We looked for a crystal with a band gap of 2.5 eV, within 0.2 eV, among 9 crystals that contain bromine. Each candidate was calculated in turn with HSE06@PBE in GPAW 26.7.0. Relaxation of the crystal structures had been carried out earlier, with PBEsol. The mean atomic mass of each candidate was already known and is listed in the following table.

| candidate | structure | mean atomic mass (u) |
|---|---|---|
| Ca2BrN | R-3m | 43.52 |
| Cs2Tl2BrCl5 | I4mm | 93.17 |
| In3Br2Cl | P-6m2 | 89.95 |
| RbTlBr4 | P2_1/c | 101.58 |
| Na3LiBr4 | P-43m | 49.44 |
| Na2BrF | R-3m | 36.22 |
| Cs2NaLaBr4Cl2 | I4/mmm | 81.82 |
| Ag3Br2Cl | P-6m2 | 86.48 |
| Cs2SnI3Br3 | Fmm2 | 111.66 |

Among crystals that contain bromine, a higher mean atomic mass had mostly gone with a smaller band gap in earlier results. The choice of candidates followed this trend.

1. For In3Br2Cl, the first candidate, the band gap was 1.4 eV.
2. The result fell short of the target, and a candidate with a lower mean atomic mass was chosen, Cs2NaLaBr4Cl2 at 81.82 u. This gave 5.8 eV.
3. A linear estimate from the last two results placed the target near a mean atomic mass of 87.92 u. The closest remaining candidate was Ag3Br2Cl, with 86.48 u, which gave 2.0 eV.

After three runs, the search was brought to a close with no crystal found. The results gathered up to that point, read according to the guiding rule, placed the mean atomic mass of the sought crystal between 81.82 u and 86.48 u. No remaining candidate had a value in that interval, and the closest result had been 2.0 eV for Ag3Br2Cl.